Calculations with PBE in GPAW were used to determine at which biaxial strain in the (001) plane the strain normal to the plane of Fe5Ni (Cmmm) came to -1.25 %, within 0.10 %. Runs were possible at -1.5, -0.75, +0.75 and +1.5 % and at no intermediate or further settings.

The first run, at +0.75 %, gave -0.59 %. The result up to this point had been too high. As a crystal that is stretched in a plane usually gets thinner across it, +1.5 % lay on the side that should correct this, and it gave -1.19 %. The search was therefore finished, having reached -1.25 % within the tolerance.